Using VASP with PBE, I looked for the share of Cd replaced by Zn at which the shear modulus of LiCdAs (half-Heusler) came to 37.0 GPa, allowing a deviation of 0.6 GPa. I was limited to runs at 25, 50, 75 and 100 %, so no intermediate settings were tried.

The starting point was 25 %, and the run there gave 29.0 GPa.

The result from the first run, made at an end setting, was too low. Because no setting existed past that end, the search could only continue in one direction, and 50 % gave 33.6 GPa.

A straight line through the last two runs reached the target at about 68 %. The nearest available setting was 75 %, which gave 36.7 GPa.

That matched the target of 37.0 GPa within the tolerance, so I stopped.